Screening of films with (11-20) faces by surface energy

This search looked among 10 films with (11-20) faces for one with a surface energy of 1.684 J/m², within 0.080 J/m², calculating one candidate after another with SevenNet-l3i5 in SevenNet. Each candidate's mean nearest-neighbour distance, known from previous calculations, is shown in the table below.

```
candidate	crystal structure	film	mean nearest-neighbour distance (Å)
GaAlSb2(11-20)	P3m1	11.0 Å	2.656
ZrHfCN(11-20)	P3m1	6.4 Å	2.165
FePd(11-20)	R-3m	5.3 Å	2.462
BaCd2BiSb(11-20)	P3m1	9.9 Å	3.049
BP(11-20)	R-3m	6.4 Å	1.817
Al2TeC(11-20)	R3m	9.0 Å	2.080
AuPd(11-20)	R-3m	10.1 Å	2.798
HfNbCN(11-20)	P3m1	7.7 Å	2.145
NaSnS2(11-20)	R-3m	5.8 Å	2.665
CaCd2P2(11-20)	P-3m1	6.4 Å	2.651
```

For films with (11-20) faces, a larger mean nearest-neighbour distance had mostly gone with a lower surface energy in earlier results, and this was used to decide which candidate to try.

1. The first candidate was GaAlSb2(11-20), with a surface energy of 0.427 J/m².
2. Being too low, the result pointed to a smaller mean nearest-neighbour distance. Al2TeC(11-20) (2.080 Å) was calculated next and gave 0.513 J/m².
3. Too low, so the search moved to a smaller mean nearest-neighbour distance, choosing BP(11-20) at 1.817 Å. It gave 1.654 J/m².

The crystal sought had been found, after three runs.